## Searching crystals that contain magnesium for a wanted formation energy

Goal: a formation energy of -0.93 eV/atom, within 0.09 eV/atom, among 12 crystals that contain magnesium. Method: PBEsol in ABINIT, applied to one candidate after another. The mean atomic mass is available for all candidates:

| candidate | structure | mean atomic mass (u) |
|---|---|---|
| MgHgS2 | P-4m2 | 72.3 |
| SrMgTi2O6 | I-42m | 30.4 |
| Sr4Mg2P3Cl3 | C2/m | 49.9 |
| Mg2HfSnO6 | P4/mmm | 44.2 |
| Mg2Hg2SeS3 | P3m1 | 78.1 |
| Mg2Al3GaO8 | R-3m | 23.4 |
| Mg2ZrTiO6 | Fm-3m | 28.4 |
| MgSe | NiAs type | 51.6 |
| MgCdSeS | R3m | 61.9 |
| NaMgF3 | Pnma | 20.9 |
| Mg2HfTiO6 | Fm-3m | 37.1 |
| Mg2GaCuS4 | I-42m | 38.8 |

For crystals that contain magnesium, mean atomic mass and formation energy tend to rise together. A higher mean atomic mass mostly means a higher formation energy. This trend steers the search.

We calculate NaMgF3 first. Its formation energy is -3.23 eV/atom.

The last result is too low. So the next candidate has a higher mean atomic mass: MgCdSeS, at 61.9 u. It gives -0.96 eV/atom.

That crystal meets the target of -0.93 eV/atom. The search ends after two runs.